## Screening point defects in crystals that contain tellurium for a target change in volume per atom

Which of 13 point defects in crystals that contain tellurium reaches a change in volume per atom of 1.9 %, within 0.3 %? Candidates are calculated one after another with PBEsol in the unnamed plane-wave code. The distance to the site's neighbours of each candidate is known from earlier calculations and is listed below.

```
candidate	crystal structure	defect	mean distance to neighbours (Å)
Re3SnTe4S4	R3m	P-doped, cell of 48 atoms	2.378
Zn3CdHg4Te8	R3m	Ga-doped, cell of 48 atoms	2.683
ZnCd4Te4Se	I-4m2	In-doped, cell of 50 atoms	2.857
Cd7HgTe2Se6	Amm2	I-doped, cell of 32 atoms	3.002
Ga2CuAgTe2Se2	C2	Sb-doped, cell of 40 atoms	2.583
Cd2TeS	P3m1	Mn-doped, +3% biaxial strain in the (0001) plane, cell of 36 atoms	2.565
MgCd3Te4	R3m	25% As	2.641
HgTe	zinc blende	Cu-doped, cell of 32 atoms	2.551
CsTe2O6	R-3m	As-doped, cell of 36 atoms	1.885
PdTe	NiAs type	Bi-doped, cell of 32 atoms	2.846
Cd8Te3Se5	Cm	S-doped, cell of 32 atoms	2.568
AlAgTe2	I-42d	Pb-doped, cell of 32 atoms	3.070
InTe	I4/mcm	Br-doped, +1% biaxial strain in the (001) plane, cell of 32 atoms	2.795
```

The choice is guided by earlier results for point defects in crystals that contain tellurium: where the distance to the site's neighbours is larger, the change in volume per atom is mostly larger as well.

The search starts with Mn-doped Cd2TeS: change in volume per atom is −0.6 %. To raise the value, In-doped ZnCd4Te4Se (distance to the site's neighbours 2.857 Å, so larger) is tried: 0.8 %. The result is below target. Next is I-doped Cd7HgTe2Se6, with a larger distance to the site's neighbours of 3.002 Å, giving 2.8 %. Search closed without a match after three runs. The results so far and the search rule indicate that the wanted crystal should have a distance to the site's neighbours between 2.857 Å and 3.002 Å. None of the untried candidates falls in that interval. Closest result: I-doped Cd7HgTe2Se6, at 2.8 %.